This page tracks a search for the biaxial strain in the (001) plane that brings the mean nearest-neighbour distance of InP (zinc blende) to 2.5300 Å within 0.0010 Å, with each run done in LAMMPS at the Vashishta level. Because runs can only be done at -1.5, -0.75, 0, +0.75 and +1.5 %, the question has to be settled at one of these settings.

The search begins at +0.75 %, where the value is 2.5467 Å. Our current value is too high. Physics points the way here: stretching a crystal usually moves its atoms apart. Following that, we moved to −0.75 % and obtained 2.5356 Å.

Fitting a straight line through the two most recent results gives about −1.51 %, and the nearest setting, −1.5 %, yields 2.5302 Å. This lies within the tolerance of the target, so the search ends here, after three runs.